### Screening crystals that contain arsenic for a target band gap

Candidates from 11 crystals that contain arsenic are calculated one by one with G0W0@PBEsol in VASP 6.6.1 until one has a band gap of 0.648 eV within 0.050 eV. The structures had been relaxed with PBEsol before these calculations.

Known values of mean atomic mass for the candidates are given below.

| candidate | structure | mean atomic mass (u) |
|---|---|---|
| SrAs2O6 | P-31m | 37.05 |
| Ga4As3P | Pm | 66.83 |
| In3AsP2 | P3m1 | 80.22 |
| Al2Ga2AsP3 | Amm2 | 45.16 |
| AlGa2SbAs2 | I-4m2 | 73.01 |
| Al2In3SbAs4 | Cm | 81.99 |
| AlGa2As2P | I-4m2 | 57.87 |
| AlGa2As2P | Imm2 | 57.87 |
| AlInSbAs | Pmm2 | 84.62 |
| AlIn2As3 | P3m1 | 80.23 |
| Al4SbAs2P | R3m | 51.31 |

The choice uses the trend found earlier for crystals that contain arsenic: a higher mean atomic mass mostly comes with a smaller band gap.

1. The search begins with AlGa2As2P (I-4m2), with a band gap of 1.918 eV.
2. This is too high, so a crystal with a higher mean atomic mass follows: AlGa2SbAs2 (73.01 u), which gives 1.021 eV.
3. A straight line through the last two points gives a mean atomic mass of about 79.31 u. We take In3AsP2, whose mean atomic mass of 80.22 u is nearest among those left, and obtain 0.637 eV.

This is within tolerance: In3AsP2 gives 0.637 eV, found in three runs.